# Determination of the strain along [1-100] under uniaxial stress at which Al2O3 (R-3c) attains a target band gap

The aim was to find the strain along [1-100] under uniaxial stress for which the band gap of Al2O3 (R-3c) equals 9.475 eV to within 0.020 eV. To this end, HISS calculations were run with the unnamed plane-wave code. For this search, computations are limited to the settings -1.5, 0, +1.5 and +3 %.

A first calculation was made at 0 %, yielding 9.656 eV. With the value above the target and only one run available, a second point was required. At -1.5 %, 9.757 eV was obtained.

Drawing a straight line through the last two points yields about +2.7 % for the target. The next run was therefore performed at +3 %, giving 9.274 eV. According to a straight line through the last two runs, the target lies at about +1.1 %. The closest setting available, +1.5 %, gave 9.469 eV. The target of 9.475 eV is thus met within the tolerance, and the search is ended after four runs.